# Finding a target band gap among crystals that contain calcium

Among 13 crystals that contain calcium, one with a band gap of 2.323 eV ± 0.200 eV is to be found. GLLB-SC calculations in GPAW are made for one candidate at a time. Prior to these calculations, the structures were relaxed with PBE.

The candidates are listed with their known mean atomic mass.

| candidate | structure | mean atomic mass (u) |
|---|---|---|
| Ca4AsPI2 | C2/m | 65 |
| CaTi2PbO6 | P4mm | 44 |
| CaMg3F8 | Pm-3m | 22 |
| CaZnCd2O4 | Pm | 49 |
| Ca2SbF | R-3m | 55 |
| SrCaTeS | R3m | 72 |
| CaSe | rock salt | 60 |
| CaPbS2 | P4/mmm | 78 |
| Ca2HN | P-3m1 | 24 |
| CaCdF4 | Pmmn | 38 |
| CaZrO3 | cubic perovskite | 36 |
| CaSn2PbO6 | P4/mmm | 58 |
| CaSeO4 | I4_1/a | 31 |

Among crystals that contain calcium, a higher mean atomic mass has mostly been found together with a smaller band gap in earlier results. The choice of the next candidate was guided by this.

First, CaTi2PbO6 is tried, giving 3.618 eV. Too high a value is found, so the search moves to a higher mean atomic mass. For Ca2SbF, with 55 u, 2.364 eV is obtained. The target of 2.323 eV is met within the tolerance, so this crystal is the one that was looked for.